### Search among crystals of space group Pbcn for a target density

Which of 9 crystals of space group Pbcn has a density of 6.323 g/cm³, within 0.100 g/cm³? The density is calculated with PET-OMat-S+D3(BJ) in UPET, one candidate at a time. Candidates with their known mean atomic mass:

```
candidate  mean atomic mass (u)
In2O3                        56
ZnF2                         34
SnO2                         50
La2O3                        65
Al2O3                        20
PbO2                         80
Y2O3                         45
Ga2O3                        37
TiO2                         27
```

Past results for crystals of space group Pbcn: where the mean atomic mass is higher, the density is mostly higher too. Choosing candidates on that basis.

The first crystal calculated is Al2O3, giving 4.030 g/cm³. The value is too low, so the next pick has a higher mean atomic mass. Y2O3, with 45 u, gives 5.344 g/cm³. A straight line through the last two results puts the target at a mean atomic mass of about 64 u. Nearest of those left is La2O3, at 65 u, and it gives 6.348 g/cm³. This is the crystal sought (target 6.323 g/cm³). Search stopped after three runs.